Question: which of 11 crystals that contain aluminium has a volume per atom of 16.005 Å³, within 0.500 Å³? We calculate the volume per atom with PET-OMAD-S in UPET, one candidate at a time.

The mean atomic mass is known for all candidates. Here it is:

```
candidate,structure,mean atomic mass (u)
Ti3Al,P6_3/mmc,42.6
AlB3Sb4,P-43m,68.3
Ti4AlGaC2,P-6m2,39.0
GaAlP2,Cm,39.7
Al2Ga2PN3,Pm,33.3
YAlGaN3,C2/m,37.9
AlGaIn2As3P,Cm,72.8
TiAl2Ru3,P-3m1,67.5
Al5Ru,Pmmm,39.3
ScAl2InN4,R3m,33.7
Al5GaAs5P,Pm,50.9
```

In earlier results for crystals that contain aluminium, mean atomic mass and volume per atom mostly rise together: a higher mean atomic mass, a larger volume per atom. That tells us where to look. The first run, for YAlGaN3, gives 10.974 Å³. Too low, so we go to a higher mean atomic mass: Al5GaAs5P (50.9 u), which gives 22.437 Å³. Linear estimate from the last two results: a mean atomic mass of about 43.6 u. The closest remaining candidate is Ti3Al (42.6 u). Result: 16.132 Å³. That matches the target of 16.005 Å³, so this crystal is the one, found after three runs.